Tuning the volume per atom of AlP (zinc blende) by biaxial strain in the (001) plane

The aim is to find the biaxial strain in the (001) plane that brings the volume per atom of AlP (zinc blende) to 21.090 Å³, within 0.030 Å³. Each run is an RPBE calculation in GPAW. For reference, the available settings are -1, 0, +1 and +2 %, and no others.

We begin at 0 %, which gives 21.331 Å³.

The current value is too high. From physics, stretching a crystal usually gives it more volume, so the search steps to -1 %. This gives 21.101 Å³.

With this, the target of 21.090 Å³ is reached within the tolerance, and no further runs are needed.